Finding a crystal with a chosen density of states near the Fermi level among crystals of space group P4mm that contain oxygen

Among 10 crystals of space group P4mm that contain oxygen, one with a density of states near the Fermi level of 0.889 states/eV per atom (tolerance 0.030 states/eV per atom) is sought. Each candidate is calculated separately, r2SCAN in VASP. Structures were relaxed beforehand with PBE.

Known mean atomic mass of each candidate:

```
candidate	mean atomic mass (u)
CoIrBi2O6	77
Fe2SeI2O	77
HgBiO2	110
FeIrBi2O6	76
InNiO3	44
CoAsO3	36
BaZrNbSnO6	54
Co2SeI2O	78
NiSbO3	46
NiBiO3	63
```

The choice of candidates follows a trend seen earlier for crystals of space group P4mm that contain oxygen. Those with a higher mean atomic mass mostly have a higher density of states near the Fermi level. First candidate: CoAsO3, density of states near the Fermi level 0.126 states/eV per atom. Below target. Next is CoIrBi2O6, with a higher mean atomic mass of 77 u: 0.539 states/eV per atom. Too low. HgBiO2, whose mean atomic mass is 110 u, is higher in mean atomic mass and gives 1.018 states/eV per atom. Too high. Co2SeI2O, whose mean atomic mass is 78 u, is lower in mean atomic mass and gives 0.892 states/eV per atom. This crystal matches the target within the tolerance, which ends the search after four runs.